This section records a search among 9 crystals of space group P4/mmm for one with a Debye temperature of 392 K, with a tolerance of 10 K. Candidates are calculated one after another with PET-OMat-S using UPET.

Each candidate is listed below together with its mean atomic mass, which is already known.

| candidate | mean atomic mass (u) |
|---|---|
| Mn2HgPb | 129.4 |
| Ti3TaCu2 | 75.3 |
| La2TiGaO6 | 49.1 |
| CoWSi2 | 74.7 |
| Al2RhIr | 87.3 |
| ZrCrN2 | 42.8 |
| InAuPd2 | 131.2 |
| HfVN2 | 64.4 |
| AgMo3 | 98.9 |

For crystals of space group P4/mmm, previous results indicate that the mean atomic mass and the Debye temperature tend to move in opposite directions, a higher mean atomic mass mostly accompanying a lower Debye temperature. The next candidate is chosen with this in mind. The search starts with InAuPd2, which gives 251 K. That falls short, so the next candidate is AgMo3, with a lower mean atomic mass of 98.9 u. The calculation gives 308 K. A linear estimate from the last two results places the target at a mean atomic mass of about 51.3 u. The nearest remaining candidate is La2TiGaO6, at 49.1 u, which yields 480 K. On a straight line through the two latest results, the target corresponds to a mean atomic mass of about 74.6 u. Among the remaining candidates CoWSi2 is nearest, with 74.7 u. Its value is 397 K. This crystal matches the target within the tolerance and is the one sought.